The question is at which biaxial strain in the (001) plane the strain normal to the plane of Cu12Sn3Sb (Pmm2) reaches 1.915 %, within 0.200 %. I answered it with r2SCAN calculations in VASP. We can only run the calculations at -1.5, -0.75, +0.75 and +1.5 %.

The first setting is +1.5 %. The result is -2.523 %. The value so far is too low. Since a crystal that is stretched in a plane usually gets thinner across it, the next run was +0.75 %, which gave -1.208 %.

From a straight line through the last two points, the target falls at about -1.03 %. At -0.75 %, the nearest setting, the result is 1.083 %. The linear estimate from the last two runs is about -1.29 %. The closest setting available is -1.5 %, giving 2.055 %. This meets the target of 1.915 % within the tolerance, and the search stops after four runs.